## The band gap of crystals that contain aluminium and the search for a target value

Which of 15 crystals that contain aluminium has a band gap of 1.56 eV, within 0.08 eV? The band gap is calculated with PBEsol in Quantum ESPRESSO 7.5, one candidate at a time.

Formation energy for each candidate, from earlier calculations:

| candidate | structure | formation energy (eV/atom) |
|---|---|---|
| Li6AlCu | P-6m2 | 0.002 |
| Al5In3Sb4As2P2 | Cm | -0.194 |
| Sc3Al3InN7 | I4mm | -1.348 |
| Al5AsC3 | P6_3mc | -0.030 |
| Al2GeO5 | Pnma | -2.558 |
| Al2Ga2InSb5 | R3m | -0.097 |
| YAlAsN | P3m1 | -1.141 |
| TiAl2Ni3 | P-3m1 | -0.631 |
| AlAs | zinc blende | -0.437 |
| Sc3AlGaBN6 | Cm | -1.243 |
| AlInCu2S4 | I-4 | -0.675 |
| Al2GaInSe6 | P-3m1 | -0.531 |
| Al2Cd3O6 | R3m | -1.768 |
| Al3Co | R-3m | -0.153 |
| YAl5N6 | P2/m | -1.290 |

Among crystals that contain aluminium, a higher formation energy has mostly gone with a smaller band gap in earlier results, and the choice follows this.

First: Al3Co, giving 0.00 eV. Too low, hence Sc3AlGaBN6, with formation energy -1.243 eV/atom, which is lower. It gives 1.88 eV. A linear estimate places the target near a formation energy of -1.057 eV/atom. Of the remaining candidates, YAlAsN (-1.141 eV/atom) is closest and yields 1.61 eV. This crystal is therefore the answer, found after three runs.